## Candidates for a given defect formation energy from aluminium vacancies in crystals that contain phosphorus

We look for a crystal among 10 aluminium vacancies in crystals that contain phosphorus whose defect formation energy is 2.740 eV, to within 0.080 eV. Each candidate is calculated in turn, using PET-OMat-S in UPET.

Earlier calculations give the outward shift of the neighbours for every candidate. The following table lists them.

| candidate | crystal structure | defect | mean outward shift of neighbours (Å) |
|---|---|---|---|
| AlGa2As2P | P3m1 | Al vacancy, cell of 23 atoms | -0.1 |
| Al3GaAsP3 | Cm | Al vacancy (next to 2 As and 2 P), −1% biaxial strain in the (001) plane, cell of 31 atoms | -0.3 |
| Al5GaP6 | P3m1 | Al vacancy (site 5 of 5), cell of 35 atoms | -0.1 |
| Al6Sb3AsP2 | Pmm2 | Al vacancy (site 6 of 6), cell of 47 atoms | -0.2 |
| AlInSbP | P3m1 | Al vacancy, cell of 35 atoms | -0.3 |
| Al3GaIn2P6 | Cm | Al vacancy (site 2 of 2), cell of 35 atoms | -0.1 |
| Al2Ga3InP6 | R3 | Al vacancy (site 1 of 2), cell of 23 atoms | -0.1 |
| Al2In3As3P2 | R3m | Al vacancy (site 2 of 2), cell of 29 atoms | -0.1 |
| Al8AsP7 | Pmm2 | Al vacancy (site 5 of 6), cell of 31 atoms | 0.4 |
| Al4Ga2As5P | P3m1 | Al vacancy (site 4 of 4), cell of 35 atoms | -0.2 |

For aluminium vacancies in crystals that contain phosphorus, earlier results link the outward shift of the neighbours and the defect formation energy. Where the outward shift of the neighbours is larger, the defect formation energy is mostly higher. This guides the selection.

First, the Al vacancy in Al2In3As3P2 is calculated. The result is 3.918 eV.

The target is lower than this result. A candidate with a smaller outward shift of the neighbours is therefore chosen. The Al vacancy in AlInSbP, at -0.3 Å, gives 2.760 eV.

This is the crystal that was looked for. No further candidates need to be checked.